Calculations with PET-MAD-S 1.6+D3(BJ) in UPET were used to determine the biaxial strain in the (0001) plane at which the density of Ba3BPO3 (P6_3/mmc) reaches 4.64 g/cm³, within 0.01 g/cm³. No settings other than -1, 0, +1 and +2 % were considered in the calculations.

The value obtained in the first run, at 0 %, is 4.72 g/cm³.

The next run used +1 %, which gave 4.69 g/cm³. This setting was chosen on the side indicated by physics, since stretching a crystal usually lowers its density and the preceding value was too high.

The target is estimated at about +2.7 % by a straight line through the two latest runs. The nearest setting that can be used is +2 %, and it gives 4.64 g/cm³.

This value lies within the tolerance, so the search was concluded after three runs.